**Screening crystals that contain oxygen for a chosen Young's modulus**

Target: a Young's modulus of 192.9 GPa, with a tolerance of 9.0 GPa, from a pool of 12 crystals that contain oxygen. We calculate candidates one by one with PBEsol in GPAW. The table shows the formation energy of every candidate, taken from earlier calculations.

| candidate | formation energy (eV/atom) |
|---|---|
| Sr2ZrTiO6 (P4/m) | -3.284 |
| ScAl2InO6 (R3) | -2.805 |
| Y2VAsO8 (I-4m2) | -2.746 |
| ZrO2 (rutile) | -3.479 |
| ZnCdO2 (P-4m2) | -1.207 |
| BaTaNO2 (P4/mmm) | -2.388 |
| SrPt2O6 (P-31m) | -1.081 |
| CaAl2SnO6 (R-3) | -2.662 |
| KPO3 (R3m) | -2.005 |
| MgZnO2 (R-3m) | -2.067 |
| TiO2 (rutile) | -3.090 |
| LuYSc2O6 (R3) | -3.534 |

The choice follows a trend seen for crystals that contain oxygen. Earlier results show that a higher formation energy mostly comes with a lower Young's modulus.

First up is SrPt2O6, which gives 98.2 GPa. The result falls short, so we pick KPO3, whose formation energy is lower at -2.005 eV/atom. We get 13.4 GPa. Against the rule of thumb, KPO3 landed further from the target. The formation energy clearly is not the whole story, so we keep going. Since that is too low, we choose LuYSc2O6, with a lower formation energy of -3.534 eV/atom, and obtain 193.8 GPa. The search stops with this crystal, since it is the one we were looking for.